Let's find, for ZnSe (wurtzite), the thickness of a film with (10-10) faces at which the band gap is 2.17 eV, allowing 0.03 eV either way. The calculations are done with r2SCAN in GPAW 26.7.0. Our options for the calculation are 3.5, 7, 10.5 and 14 Å. Any answer has to be one of these.

Starting with 3.5 Å, the result is 2.81 eV. Look at where we started: an end of the range, and the value was already too high. Only one direction is left, so we go to 7 Å, which gives 2.39 eV. Still short of the target after that step, so the next run goes further, to 10.5 Å. It gives 2.25 eV. Right direction, but not far enough yet. Next is 14 Å, further along, with 2.18 eV. Here the result is inside the tolerance, and the search is done after four runs.